Which of these 9 films with (110) faces has an electron affinity of 3.83 eV, within 0.07 eV? We find out by running r2SCAN+D3(BJ) in VASP on one candidate at a time. We don't relax the structures in these runs. That step uses PBEsol, a different method, and happens first.

From earlier calculations we already have the band gap of each candidate, and we put them in a table.

\begin{tabular}{lrrr}
\hline
candidate & crystal structure & film & band gap (eV) \\
\hline
HgSe(110) & zinc blende & 6.6 Å & 0.928 \\
AlP(110) & zinc blende & 7.7 Å & 1.732 \\
CdCN2(110) & I-42d & 3.4 Å & 2.882 \\
CdO(110) & zinc blende & 10.7 Å & 0.663 \\
GaCuSe2(110) & I-42d & 4.0 Å & 2.117 \\
AlAs(110) & – & 14 Å, As at the surface & 1.153 \\
InP(110) & – & 8 Å, P at the surface & 1.602 \\
CaGeN2(110) & I-42d & 7.7 Å & 2.389 \\
Hg2TeSe(110) & Pmc2\_1 & 7.7 Å & 0.873 \\
\hline
\end{tabular}

Here the band gap helps us. For films with (110) faces, earlier results show that a larger band gap mostly means a smaller electron affinity, so we pick candidates accordingly. Our first calculation, for CdO(110), gives an electron affinity of 5.28 eV. The result is above the target, so we go for a larger band gap. With InP(110), at 1.602 eV, we get 3.85 eV. That matches what we want, so this crystal is our answer.